**Tuning the lattice parameter a of MnBrN (P-6m2) by pressure**

We search for the pressure that brings the lattice parameter a of MnBrN (P-6m2) to 3.5338 Å within 0.0030 Å, using rVV10 in the unnamed plane-wave code. Runs are available at 0, 1, 2, 3 and 4 GPa and at no other setting.

Our first run uses 4 GPa and returns 3.4684 Å. It is known that pressure usually shortens the lattice parameters. As the present result is too low, the search continues with 3 GPa and finds 3.4825 Å. A straight line through the last two runs reaches the target at about -0.6 GPa. The nearest available setting, 0 GPa, gives 3.5336 Å. This is within the tolerance, so the search ends.